Finding the share of Pb replaced by Sn that gives Na2In3Pb3 (Pmmm) a chosen volume per atom

Aim of this experiment: find the share of Pb replaced by Sn that brings the volume per atom of Na2In3Pb3 (Pmmm) to 27.25 Å³ (tolerance 0.08 Å³). Method: PET-OMat-S, as implemented in UPET 0.3.1. Keep in mind that calculations are possible at 0, 33.3, 66.7 and 100 % and at no other settings.

We start at 0 % and obtain 28.32 Å³. Because the opening run was made at an extreme setting and already gave a value that is too high, the search can only move in one direction. We continue with 66.7 %, which yields 27.26 Å³. The target is reached within the tolerance after two runs, and the search is complete.